Goal: a Fermi velocity of 3.033 ×10⁵ m/s for FeO (rock salt), within 0.006 ×10⁵ m/s, by choice of shear strain between [110] and [001]. The runs are done with PBE in the unnamed plane-wave code. The choice of settings is limited to 0, +1.5, +3 and +4.5 %.

We start at 0 % and obtain 3.050 ×10⁵ m/s. The first result, taken at an end of the range, was too high. This leaves only one direction open. Running with +3 % gives 2.971 ×10⁵ m/s. We now know the answer lies between 0 % and +3 %. At +1.5 % the result is 3.021 ×10⁵ m/s. The settings 0 % and +1.5 % are neighbours, and the target of 3.033 ×10⁵ m/s lies between their results. Neither result is within the tolerance. The closest is +1.5 %, with 3.021 ×10⁵ m/s. A straight line between the two results reaches the target at about +0.9 %.